Which of 10 crystals that contain copper has a mean nearest-neighbour distance of 2.5266 Å, within 0.0400 Å? We answer this by calculating one candidate at a time with PBE in VASP 6.6.1. Before the search, the mean atomic mass of each candidate is available. The values are these:

| candidate | mean atomic mass (u) |
|---|---|
| MnCu7Sb4 (Amm2) | 82.23 |
| MnNi4Cu3 (I4/mmm) | 60.04 |
| CuSn (P4/mmm) | 91.13 |
| TiCoNiCu (P4mm) | 57.26 |
| Zn5CuO6 (P-4m2) | 40.54 |
| K5CuS3 (P-62m) | 39.47 |
| AlCuO2 (I-42d) | 30.63 |
| MgCu2SiS4 (Pmn2_1) | 38.47 |
| VCuGe2O6 (R3) | 35.57 |
| CuScO2 (P6_3/mmc) | 35.12 |

For crystals that contain copper, earlier results indicate that the mean nearest-neighbour distance is mostly larger when the mean atomic mass is higher. The next candidate is chosen with this in mind. We begin with MnCu7Sb4. Result: 2.6288 Å. That is too high, so a crystal with a lower mean atomic mass is next: MnNi4Cu3, with a mean atomic mass of 60.04 u. It gives 2.5223 Å. This value matches the target of 2.5266 Å, so the crystal is the one sought, and we stop here.